Among 9 films that contain aluminium, one with an ionisation energy within 0.06 eV of 5.02 eV is sought. Calculations are performed with LDA in CP2K for a single candidate at a time. The calculations were performed on structures that had been relaxed with PBE beforehand.

The candidates and their band gap, as known from earlier calculations, are given in the table below.

\begin{tabular}{lrrr}
\hline
candidate & crystal structure & film & band gap (eV) \\
\hline
AlGa2P3(11-20) & P3m1 & 5.8 Å & 0.463 \\
Al3Ga2InSb6(100) & C2 & 6.7 Å & 0.369 \\
AlP(11-20) & wurtzite & 11.7 Å & 1.835 \\
Al5AsP4(11-20) & R3m & 7.8 Å & 1.288 \\
Al4As3P(010) & Cm & 10.0 Å & 0.846 \\
YScAlN3(100) & C2/m & 14.4 Å & 0.913 \\
Al2SbP(11-20) & R3m & 8.3 Å & 0.929 \\
Al5InN6(10-10) & P31m & 14.4 Å & 2.471 \\
ScAl2GaN4(110) & P4mm & 10.7 Å & 0.909 \\
\hline
\end{tabular}

The choice of candidates is guided by earlier results for films that contain aluminium, in which a larger band gap mostly accompanies a higher ionisation energy.

The search begins with YScAlN3(100), which gives 3.61 eV. Since the result is too low, the search moves to a larger band gap. The candidate Al5InN6(10-10), whose band gap is 2.471 eV, gives 6.28 eV. A linear estimate from the last two results places the target near a band gap of 1.736 eV. The nearest remaining candidate is AlP(11-20), with 1.835 eV, which yields 5.91 eV. As the result exceeds the target, the next candidate should have a smaller band gap. Al2SbP(11-20), at 0.929 eV, is chosen and yields 5.28 eV. On the basis of the results so far and the rule that guided the search, the wanted crystal should have a band gap between 0.913 eV and 0.929 eV. None of the remaining untried candidates lies in that range, so the search ends here without a match. The closest result was that of Al2SbP(11-20), with 5.28 eV.